Finding the biaxial strain in the (10-10) plane that gives SrGaSiH (P3m1) a chosen volume per atom

Which biaxial strain in the (10-10) plane gives SrGaSiH (P3m1) a volume per atom of 18.186 Å³, within 0.070 Å³? We answer this with rev-vdW-DF2 calculations in VASP. We treat the settings as a discrete list: -2.4, -1.2, 0, +1.2 and +2.4 %. A run at any value outside this list is not possible.

We begin at −2.4 %, which gives 17.879 Å³. The last value is too low, and stretching a crystal usually gives it more volume. So we step to 0 %, where the calculation returns 18.564 Å³. We fit a straight line to the last two runs and read off about −1.3 %. The run at −1.2 %, nearest to that, gives 18.219 Å³. After three runs, −1.2 % gives 18.219 Å³, which meets the target.